# Finding a crystal with a target maximum zone-centre phonon frequency without LO shift among crystals that contain zinc

Among 10 crystals that contain zinc, I look for a maximum zone-centre phonon frequency without LO shift of 705 cm⁻¹ within 20 cm⁻¹. Each candidate is calculated in turn with PBE in CP2K. I start from the bulk modulus values of the candidates, known from earlier calculations and collected in the following table.

\begin{tabular}{lrr}
\hline
candidate & structure & bulk modulus (GPa) \\
\hline
RbScZnN2 & P-4m2 & 52.65 \\
HfZnO3 & R3c & 167.62 \\
ZnO & P4\_2/mnm & 119.40 \\
BaSrZn2Ge2 & P-6m2 & 40.38 \\
HfZn2GeO6 & R3 & 186.10 \\
ZrZn2In & P4/mmm & 90.23 \\
ZnHgSiTe4 & I-4 & 25.59 \\
ZnSiN2 & P-6m2 & 178.89 \\
TiZn2GeO6 & R3 & 173.63 \\
ZnCdO2 & P3m1 & 102.03 \\
\hline
\end{tabular}

In earlier results for crystals that contain zinc, candidates with a higher bulk modulus mostly showed a higher maximum zone-centre phonon frequency without LO shift. I choose the next candidate accordingly.

The first candidate is BaSrZn2Ge2, for which I obtain 190 cm⁻¹.

The result falls short of the target. I therefore choose HfZn2GeO6, whose bulk modulus is higher at 186.10 GPa, and obtain 717 cm⁻¹.

I therefore take this crystal as the one I was looking for, since its result meets the target within the tolerance. In total I made two runs.